Al2Ag2SeS3 (C2): finding the right biaxial strain in the (001) plane for a target density

We want the density of Al2Ag2SeS3 (C2) at 4.385 g/cm³, within 0.010 g/cm³, and need the biaxial strain in the (001) plane that gets us there. Method: PBEsol, program: VASP. The available settings are limited to -3, -1.5, 0, +1.5 and +3 %, and the answer must be sought among these.

At 0 % the first run comes out at 4.304 g/cm³. With the value too low and knowing that stretching a crystal usually lowers its density, we step over to −1.5 %. That run gives 4.358 g/cm³. That moved toward the target but fell short, so a run further on at −3 % gives 4.418 g/cm³. This search ends without a match. The target, 4.385 g/cm³, lies between the results of the neighbouring settings −3 % and −1.5 %, and neither is close enough. −1.5 % comes nearest, giving 4.358 g/cm³. A linear estimate puts 4.385 g/cm³ at roughly −2.2 %.

Below is the full list of runs described above, kept in run order.

| strain (%) | density (g/cm³) |
|---|---|
| 0 | 4.304 |
| −1.5 | 4.358 |
| −3 | 4.418 |